This report covers a search among 13 lead-doped crystals for a maximum gap near the Fermi level of 1.631 eV within 0.050 eV. Each candidate is calculated separately with r2SCAN in VASP. The distance to the site's neighbours of each candidate is known from earlier calculations and is listed below.

| candidate | crystal structure | defect | mean distance to neighbours (Å) |
|---|---|---|---|
| GaAgO2 | R-3m | Pb-doped, cell of 28 atoms | 2.3250 |
| AlGa4AsP4 | R3m | Pb-doped, cell of 30 atoms | 2.6723 |
| LiZnP | half-Heusler | Pb-doped, cell of 48 atoms | 2.7276 |
| ZnAg2SnS4 | I-4 | Pb-doped, cell of 32 atoms | 2.5325 |
| AgAuF4 | I4/mcm | Pb-doped, cell of 24 atoms | 2.5147 |
| ScN | zinc blende | Pb-doped, cell of 32 atoms | 2.3564 |
| AlGa4As5 | I-4 | Pb-doped, cell of 40 atoms | 2.7324 |
| ZnO | zinc blende | Pb-doped, cell of 32 atoms | 2.3197 |
| CdAg2GeTe2Se2 | C2 | Pb-doped, cell of 32 atoms | 3.0149 |
| Y2Sc2InN5 | R3m | Pb-doped, cell of 40 atoms | 2.3611 |
| LiMnF3 | R-3 | Pb-doped, cell of 40 atoms | 2.5545 |
| Al7GaAs8 | P-4m2 | Pb-doped, cell of 32 atoms | 2.7610 |
| NbInO4 | P2/c | Pb-doped, cell of 24 atoms | 2.3056 |

For lead-doped crystals, earlier results link a larger distance to the site's neighbours to a mostly smaller maximum gap near the Fermi level. The next candidate is chosen on that basis.

1. The first candidate is Pb-doped NbInO4. Its maximum gap near the Fermi level comes out as 1.732 eV.
2. Too high. Moving to a larger distance to the site's neighbours, Pb-doped ScN (2.3564 Å) is calculated and yields 1.656 eV.

The search ends with Pb-doped ScN, which gives 1.656 eV. Two runs were needed.